At which strain along [010] under uniaxial stress does the volume per atom of Lu2Ni3Si5 (Ibam) reach 14.661 Å³, within 0.007 Å³? To answer this, calculations with PET-OMat-S in UPET 0.3.1 are run at several settings. Runs can be made at -1, 0, +1 and +2 %, but not at values in between or beyond these.

The search opens with a run at 0 %, and the result is 14.610 Å³.

The result up to this point is too low. It is known that stretching a crystal usually gives it more volume, so the setting has to be shifted accordingly, and with +2 % the calculation gives 14.711 Å³.

A linear estimate from the last two runs places the target at roughly +1.0 %, so the next run is at the nearest available setting, +1 %. It gives 14.662 Å³.

That is within the tolerance around the target of 14.661 Å³, which brings the search to an end.